Using Quantum ESPRESSO with PBE, several runs were made to find the biaxial strain in the (0001) plane at which Ga2CS (P3m1) has a density of 4.606 g/cm³, allowing a difference of 0.010 g/cm³. No settings other than 0, +1, +2 and +3 % can be used in the calculations.

The search starts at +2 %, where the result is 4.462 g/cm³. At this stage the value is too low. Since stretching a crystal usually lowers its density, the search moved to 0 %, and the calculation there gave 4.602 g/cm³. Since this lies within the tolerance, no further runs are needed.